The pressure required for the volume per atom of ScTaV2Re2 (Imm2) to reach 14.98 Å³, within a tolerance of 0.04 Å³, is located by a series of PBEsol runs in VASP. Runs could be performed at 0, 4, 8 and 12 GPa only.

At 0 GPa, a value of 15.73 Å³ is obtained. Because pressure lowers the volume per atom and the current value was too high, 4 GPa was chosen for the next run, giving 15.46 Å³. A straight line through the last two runs reaches the target at about 11.1 GPa. The nearest available setting, 12 GPa, gives 15.00 Å³. With this value, the target of 14.98 Å³ is reached within the tolerance after three runs, and the search was stopped.